Finding the pressure at which Al2SbAs (P4/mmm) reaches a target density

Here the task is to find which pressure gives Al2SbAs (P4/mmm) a density of 5.002 g/cm³, within 0.010 g/cm³, and r2SCAN calculations in VASP 6.6.1 do the work. Now, runs can be done at 0, 1, 2 and 4 GPa, but not at any other setting.

We start at 0 GPa, which gives 4.944 g/cm³. The value so far is too low, and since pressure raises the density, the next setting to try is 2 GPa, which gives 5.070 g/cm³. Drawing a straight line through the last two points puts the target near 0.9 GPa, so we go to 1 GPa, the closest available setting, and get 5.008 g/cm³. That is close enough, and with three runs made the search is finished.